Which of 12 crystals that contain magnesium reaches an elastic constant C13 of 39.37 GPa, within 4.00 GPa, is settled by calculation. With PBEsol in VASP, the candidates are treated one at a time.

The table below lists the formation energy of each candidate, as known from earlier calculations.

```
candidate	structure	formation energy (eV/atom)
LiMgBi	P4/nmm	-0.404
MgCu3O4	P4/mmm	-1.081
YMg	CsCl type	-0.100
CaMg2SbN	P4/mmm	-0.838
Mg3CdSeS3	P3m1	-1.169
BaMg2Sb2	P-3m1	-0.781
MgZn2Te3	P3m1	-0.525
CaMg2P2	P-3m1	-0.973
Mg3Pb2As2O2	I4/mmm	-0.980
MgZn2O3	P-3m1	-1.864
MgSnB2O6	R-3	-2.400
MgHg2Te2S	P3m1	-0.391
```

For crystals that contain magnesium, previous results indicate that the formation energy and the elastic constant C13 tend to move in opposite directions, those with a higher formation energy mostly having a lower elastic constant C13. We use this to pick candidates. First we calculate YMg, which gives 16.21 GPa. The value falls short, so we pick LiMgBi, whose formation energy is lower at -0.404 eV/atom. It yields 21.81 GPa. A straight line through the last two points meets the target at a formation energy of about -1.357 eV/atom. The nearest candidate left, Mg3CdSeS3 with -1.169 eV/atom, gives 40.20 GPa. With this, the crystal that matches the target of 39.37 GPa has been found.